Dependence of the volume per atom of WMoN2 (P-3m1) on biaxial strain in the (0001) plane

We determine the biaxial strain in the (0001) plane at which the volume per atom of WMoN2 (P-3m1) reaches 10.40 Å³, within 0.02 Å³, using PET-OMat-S calculations in UPET 0.3.1. Calculations are available only at 0, +0.8, +1.6 and +2.4 %.

The first run, at 0 %, gives 10.12 Å³. It is known that stretching a crystal usually gives it more volume. As the result was too low, the search moved to +0.8 % and obtained 10.24 Å³.

A straight line through the last two runs reaches the target at about +1.87 %. The nearest available setting, +1.6 %, gives 10.35 Å³. The direction was correct but the step too small. The run at +2.4 %, beyond the last one, yields 10.47 Å³. Although 10.40 Å³ falls between the results for the adjacent settings +1.6 % and +2.4 %, neither lies within the tolerance. The closest result is 10.35 Å³, from +1.6 %. A linear estimate between the two places the target at about +1.93 %.